I looked for the strain along [010] under uniaxial stress at which Ba2TaBiO6 (C2/m) has a density of 8.11 g/cm³, allowing 0.01 g/cm³ either way, using HSE06 in VASP 6.6.1. The calculations can only be carried out at -4.5, -3, -1.5 and 0 %, so the answer is limited to these settings.

I began at -3 %, which gave 8.16 g/cm³. With the result too high, I relied on the fact that stretching a crystal usually lowers its density. That points towards 0 %, which gave 8.05 g/cm³. On a straight line through the two latest runs, the target falls at about -1.6 %. The run at -1.5 %, the closest available, gave 8.11 g/cm³. With this result the target is met within the tolerance, after three runs.